PBEsol calculations in the unnamed plane-wave code locate the strain along [0001] under uniaxial stress that gives ThSi (P6_3/mmc) a density of 6.78 g/cm³, within 0.01 g/cm³. The setup permits calculations at -3, -1.5, 0, +1.5 and +3 % and at no other settings.

We start at +3 % and obtain 6.50 g/cm³. The current result is too low, and stretching a crystal usually lowers its density. The search therefore tries 0 % next and obtains 6.64 g/cm³. The linear estimate from the last two runs puts the target near −3.0 %. We run the closest setting, −3 %, and get 6.78 g/cm³. That result meets the tolerance, and the search ends after three runs.